At which pressure does the minimum direct gap of BaZrAg2Te4 (Cmm2) reach 2.504 eV, within 0.040 eV? Calculations with HSE06@PBE in GPAW 26.7.0 answer the question. Before these calculations, the structures were relaxed with a different method, PBE. Calculations are available only at 0, 1, 2 and 4 GPa.

The calculation at 2 GPa, the first in the series, gives 2.091 eV. This is below the target. One run does not show which way to go, so a second run is made at 1 GPa. It gives 2.322 eV. A linear estimate from the two latest runs gives about 0.2 GPa. Running at 0 GPa, the closest available setting, yields 2.480 eV. The result is within the tolerance, and with that the search is complete after three runs.